Target volume per atom of Si5Sn3 (C2/c): scan over strain along [100] under uniaxial stress

The question was at which strain along [100] under uniaxial stress the volume per atom of Si5Sn3 (C2/c) would come to 25.306 Å³, with a tolerance of 0.040 Å³. Calculations with PBE in VASP were used to answer it. Calculations were possible only at -3.6, -2.4, -1.2 and 0 %, so the search was restricted to these settings.

A first run was made at 0 %. It gave 25.733 Å³.

The value at that point was too high. Since stretching a crystal usually gives it more volume, the next run used −1.2 %, which gave 25.554 Å³.

A straight line through the last two runs reached the target at about −2.9 %. The nearest available setting was −2.4 %, which gave 25.372 Å³.

Going further in the same direction, we ran the calculation at −3.6 % and obtained 25.187 Å³.

Both −3.6 % and −2.4 % were run, and their results bracketed 25.306 Å³ without either falling inside the tolerance. The nearer one was −2.4 %, which gave 25.372 Å³. Joining the two results by a straight line suggested that the target would be met at about −2.8 %.